The Young's modulus across crystals of space group C2/m: finding a match to a target

The task is to find, among 10 crystals of space group C2/m, a crystal whose Young's modulus is 223 GPa to within 5 GPa. Candidates are computed one by one with MEAM in LAMMPS 22 Jul 2025. Earlier calculations give the following values of volume per atom for the candidates.

| candidate | volume per atom (Å³) |
|---|---|
| Ni5Pt | 11.7 |
| Co3Ni2 | 11.0 |
| Ni5Pd | 11.7 |
| CoNi2 | 11.0 |
| Ni2Cu3 | 11.4 |
| Ni3Cu4 | 11.4 |
| Fe4Ni | 11.7 |
| Al6Co | 15.0 |
| MgAl4 | 17.8 |
| Ni3Pd | 12.1 |

Among crystals of space group C2/m, a larger volume per atom has mostly gone together with a lower Young's modulus in earlier results, and we use this to choose.

The first candidate is Ni5Pd, with a Young's modulus of 210 GPa. Since this falls short, we choose a candidate with a smaller volume per atom, namely Co3Ni2 (11.0 Å³). Its result is 227 GPa. So this crystal is the answer, matching 223 GPa closely enough.